Finding the pressure that gives Nb2ZnSe6 (P4_2/mnm) the wanted mean nearest-neighbour distance

Using MACE-MPA-0 in MACE, we look for the pressure at which the mean nearest-neighbour distance of Nb2ZnSe6 (P4_2/mnm) equals 2.468 Å to within 0.005 Å. Keep in mind that calculations are available only at 0, 2, 4, 6 and 8 GPa, so the answer has to be one of these settings.

We start at 0 GPa and obtain 2.566 Å. So far the result is too high. Recall that pressure usually brings the atoms closer together. Following that, we try 4 GPa next and obtain 2.505 Å. The linear estimate through the last two runs is about 6.4 GPa. At 6 GPa, the nearest setting available, the result is 2.484 Å. Drawing a straight line through the last two results, we expect the target at about 7.5 GPa. The nearest setting we can use is 8 GPa, and it gives 2.466 Å. That is within the tolerance, which ends the search after four runs.